## Memo: strain along [001] under uniaxial stress needed to reach a target density for Ti2NiIrSi2 (P2_1/m)

Question: at which strain along [001] under uniaxial stress does the density of Ti2NiIrSi2 (P2_1/m) reach 7.998 g/cm³, within 0.004 g/cm³? Calculations with PBE in the unnamed plane-wave code are used to answer it. Runs are available only at -1.5, -0.75, 0, +0.75 and +1.5 %.

First, at 0 %: 7.979 g/cm³. Current result: too low. It is known that stretching a crystal usually lowers its density. That points to -0.75 %, which gives 7.999 g/cm³. That meets the target: at -0.75 %, the result is 7.999 g/cm³, after two runs in total. For reference, interpolation gives about -0.713 % as the setting for exactly 7.998 g/cm³.